**Searching crystals of space group P6_3/mmc that contain selenium for a wanted minimum direct gap**

Using r2SCAN in VASP 6.6.1, we calculate the minimum direct gap of 11 crystals of space group P6_3/mmc that contain selenium, one at a time, until we find one at 0.91 eV within 0.08 eV.

From earlier calculations, we already know the mean nearest-neighbour distance of each candidate. The table below lists these values.

| candidate | mean nearest-neighbour distance (Å) |
|---|---|
| MgSe2 | 2.495 |
| AlCuSe2 | 2.328 |
| NaNbSe2 | 2.702 |
| LaSeF | 2.687 |
| CaSe | 2.894 |
| Cs3AuSe | 3.540 |
| PbSe | 2.983 |
| ZnSe | 2.397 |
| NaLiSe2 | 2.678 |
| Cs2Se | 3.654 |
| GaCuSe2 | 2.334 |

When choosing among crystals of space group P6_3/mmc that contain selenium, it helps that a larger mean nearest-neighbour distance has mostly gone with a larger minimum direct gap in earlier results for such crystals. We let this guide the search. Our first calculation is for GaCuSe2, with a result of 0.50 eV. Too low. The next candidate should have a larger mean nearest-neighbour distance, so we pick MgSe2, with 2.495 Å, and get 0.35 eV. Here the rule of thumb did not hold, since MgSe2 moved the result away from the target. The mean nearest-neighbour distance is only part of the picture, and the search continues. We are too low, which points to a crystal with a larger mean nearest-neighbour distance. With 2.702 Å, NaNbSe2 fits, and it gives 1.27 eV. Drawing a straight line through the last two results, we expect the target near a mean nearest-neighbour distance of 2.621 Å. The closest remaining candidate is NaLiSe2, at 2.678 Å, which gives 0.86 eV. This is the crystal we were looking for.